For Ga3AlAs4 (Cm), the aim was to find the thickness of a film with (010) faces at which the ionisation energy reaches 5.55 eV, to within 0.02 eV. The calculations were made with LDA in GPAW 26.7.0. Only the settings 4, 5.9, 7.9 and 9.9 Å can be run, and no values in between.

I began at 7.9 Å, which gave 5.48 eV. The result is too low, but a single run cannot indicate the direction. A second run at 9.9 Å gave 5.40 eV. Since the last step led away from the target, I went to the other side, to 4 Å, obtaining 5.78 eV. As the runs at 4 Å and 7.9 Å lie on either side of the target, the next run was at 5.9 Å, between them, giving 5.55 eV. As this is within the tolerance, no further runs were needed. The search took four runs in total.